Among 11 mercury-doped crystals, we look for one whose change in volume per atom comes to 0.864 %, with a tolerance of 0.100 %. We compute the change in volume per atom candidate by candidate, using SevenNet-l3i5+D3(BJ) in SevenNet 0.13.0.

Earlier calculations give the distance to the site's neighbours of each candidate, as listed below.

```
candidate,crystal structure,defect,mean distance to neighbours (Å)
Cu2ZnSnS4,I-42m,"Hg-doped, cell of 32 atoms",2.53
GaIn3S4,P3m1,"Hg-doped, cell of 32 atoms",2.62
AlBN2,Cm,"Hg-doped, cell of 36 atoms",2.17
Al2O3,C2/m,"Hg-doped, cell of 30 atoms",2.21
Sc3AlInN5,R3m,"Hg-doped, cell of 40 atoms",2.33
Al2In5P7,R3m,"Hg-doped, cell of 42 atoms",2.57
Al2Ga3InN6,P3m1,"Hg-doped, cell of 48 atoms",2.19
ScGaIn2O6,R3,"Hg-doped, cell of 40 atoms",2.38
GaInSe2,P6_3mc,"Hg-doped, −1.5% biaxial strain in the (0001) plane, cell of 32 atoms",2.68
NaSrIn3P4,P-43m,"Hg-doped, cell of 36 atoms",2.57
Ga4Se3S,P3m1,"Hg-doped, cell of 32 atoms",2.55
```

For mercury-doped crystals, earlier results link a larger distance to the site's neighbours to a smaller change in volume per atom in most cases, and this guides the choice.

The first candidate is Hg-doped GaIn3S4, and its change in volume per atom is 0.547 %. This is below the target, so we pick a crystal with a smaller distance to the site's neighbours next: Hg-doped Al2In5P7, with a distance to the site's neighbours of 2.57 Å. It gives 0.850 %. That is close enough to 0.864 %, and the search ends with this crystal.